### Strain along [010] under uniaxial stress as a control parameter for the density of WMo5N6 (C2/m)

The density of WMo5N6 (C2/m) was calculated with UPET at the PET-OMAD-S level for several values of the strain along [010] under uniaxial stress, until a value of 10.46 g/cm³ was reached within 0.01 g/cm³. Runs can be performed only at the settings -2, -1, 0, +1 and +2 %, and no intermediate values are accessible.

A value of 10.54 g/cm³ resulted from the initial run at 0 %. The value obtained so far was too high. Since stretching a crystal usually lowers its density, the search moved to +1 %, which gave 10.50 g/cm³.

From a straight line through the two most recent points, the target is expected at about +2.0 %. The run at +2 %, the nearest available setting, yielded 10.46 g/cm³. This result agrees with the target within the tolerance, so that no further runs were required.